Screening of films with (11-20) faces that contain sulfur for ionisation energy

For 11 films with (11-20) faces that contain sulfur, the question is which one reaches an ionisation energy of 6.32 eV within 0.08 eV. One candidate after another is calculated with PBE, using SIESTA. Each candidate's band gap, from earlier calculations, appears in the table below.

| candidate | crystal structure | film | band gap (eV) |
|---|---|---|---|
| Zn3Cd2Te2S3(11-20) | R3m | 6.3 Å | 1.9 |
| MgZn2CdS4(11-20) | P3m1 | 4.0 Å | 3.2 |
| MgHg4S5(11-20) | R3m | 4.2 Å | 1.9 |
| GaCuSeS(11-20) | P3m1 | 5.9 Å | 0.8 |
| ZnHg2SeS2(11-20) | P3m1 | 6.2 Å | 1.5 |
| Hg5Te2Se2S(11-20) | R3m | 9.0 Å | 1.0 |
| CdPb3S4(11-20) | R-3m | 10.4 Å | 0.7 |
| KCrS2(11-20) | R-3m | 7.2 Å | 0.2 |
| MgZnHgS3(11-20) | P3m1 | 4.0 Å | 2.7 |
| InCuSeS(11-20) | R3m | 4.0 Å | 1.5 |
| Sr2SO(11-20) | R-3m | 3.9 Å | 2.8 |

Previous results show a trend within films with (11-20) faces that contain sulfur: a larger band gap mostly goes with a higher ionisation energy. The search uses this to choose.

As a starting point, InCuSeS(11-20) is calculated, giving an ionisation energy of 5.48 eV. Because the last result is too low, MgZnHgS3(11-20) is chosen next for its larger band gap, 2.7 eV. It yields 6.02 eV. A larger band gap is needed after this low result, and MgZn2CdS4(11-20), at 3.2 eV, is calculated next, giving 6.36 eV. That crystal meets the target of 6.32 eV, and the search stops here.